**Target elastic constant C13 within crystals of space group I4_1/a: candidate search**

The search covers 8 crystals of space group I4_1/a, with a target elastic constant C13 of 99.0 GPa and a tolerance of 3.0 GPa. Calculations are made with PET-OMat-S in UPET 0.3.1, one candidate at a time.

Earlier calculations give the following values of volume per atom for the candidates.

| candidate | volume per atom (Å³) |
|---|---|
| In4Ni | 23.303 |
| CaWO4 | 13.570 |
| CdNi2O4 | 11.450 |
| ZrV2H4 | 8.384 |
| MnZnF4 | 12.188 |
| KCoO4 | 16.705 |
| ZnCdF4 | 13.188 |
| WAsO4 | 11.050 |

In choosing among the candidates, use is made of the observation that, for crystals of space group I4_1/a, a larger volume per atom mostly goes with a lower elastic constant C13.

1. An elastic constant C13 of 42.0 GPa is obtained for CaWO4, the first candidate.
2. The result is too low. ZrV2H4, whose volume per atom is smaller at 8.384 Å³, follows and gives 114.5 GPa.
3. From a straight line through the two latest results, a volume per atom of about 9.493 Å³ is expected. Of the remaining crystals, WAsO4 (11.050 Å³) is nearest, giving 100.3 GPa.

This crystal is therefore the one that was sought, and the search ends.